The question is at which biaxial strain in the (0001) plane the mean nearest-neighbour distance of Mo4Se3S5 (P3m1) comes to 2.423 Å to within 0.002 Å. It is answered by calculations with PET-OMat-S+D3(BJ) in UPET. The available settings are limited to -2.4, -1.2, 0, +1.2 and +2.4 %, and each run uses one of these.

Run 1, at 0 %, gives 2.431 Å. The current result is too high. It is known that stretching a crystal usually moves its atoms apart, so the search moves to -1.2 %, where the value is 2.423 Å. With this result inside the tolerance, the search is concluded.